The task was to determine at which pressure CoNi2S4 (spinel) has a density of 5.319 g/cm³ to within 0.020 g/cm³. I answered it with PET-OMat-S runs in UPET 0.3.1. In this setup, runs are possible only at 0, 4, 8 and 12 GPa.

Starting point: 0 GPa, result 4.915 g/cm³. The value so far is too low. Since pressure raises the density, I moved to 8 GPa, which gave 5.191 g/cm³.

A straight line through the last two runs reaches the target at about 11.7 GPa. The nearest available setting is 12 GPa, which gave 5.327 g/cm³. The result lies within the tolerance of the target, so no further runs are needed.